Strain along [0001] under uniaxial stress needed for a given minimum direct gap in MgZnSe2 (R-3m)

At which strain along [0001] under uniaxial stress does the minimum direct gap of MgZnSe2 (R-3m) reach 0.529 eV, within 0.007 eV? Calculations with PBE in VASP 6.6.1 answer this. Calculations can be done for -3.6, -2.4, -1.2 and 0 % and for no other setting.

First run: at 0 %, the value is 0.620 eV.

The first run sat at the edge of the available settings. Its value came out too high. All remaining candidates lie on one side, and -1.2 % is next. It yields 0.577 eV.

The last two runs, joined by a straight line, hit the target near -2.5 %. The closest available setting is -2.4 %, which gives 0.530 eV.

The result lies within the tolerance. No further runs are needed.